## Finding the share of In replaced by Ga that sets the density of In2AsP (Cm)

At which share of In replaced by Ga does the density of In2AsP (Cm) reach 4.95 g/cm³, within 0.02 g/cm³? Calculations with PBEsol in VASP answer this. Only the values 0, 16.7, 66.7, 83.3 and 100 % can be sampled in the calculations.

The first run, at 16.7 %, gives 5.15 g/cm³. This is too high. One run does not show which way to go, so a second run is made at 66.7 %. It gives 4.96 g/cm³. This is within the tolerance of the target. The search ends here.